The linear thermal expansion coefficient at 300 K of crystals with the fcc structure: looking for a target value

The target is a linear thermal expansion coefficient at 300 K of 32 ×10⁻⁶/K, within 1 ×10⁻⁶/K, among 9 crystals with the fcc structure. Calculations with PET-OMAD-S in UPET were done for one candidate at a time. The Debye temperature of each candidate is already known from earlier calculations and is listed in the table below.

```
candidate  elastic Debye temperature (K)
Al                                   482
Tc                                   404
Fe                                   705
Pb                                    91
Cu                                   351
Au                                   126
Re                                   359
Sr                                   134
Pt                                   186
```

Previous results indicate that, for crystals with the fcc structure, those with a higher Debye temperature tend to have a smaller linear thermal expansion coefficient at 300 K. I used this to select the candidates.

For the first candidate, Cu, the linear thermal expansion coefficient at 300 K is 16 ×10⁻⁶/K.

Since the result is too low, I moved to Pb, whose Debye temperature is lower at 91 K, and this gives 32 ×10⁻⁶/K.

Since this is within the tolerance, the search ended here with the crystal that was being looked for, having needed two runs.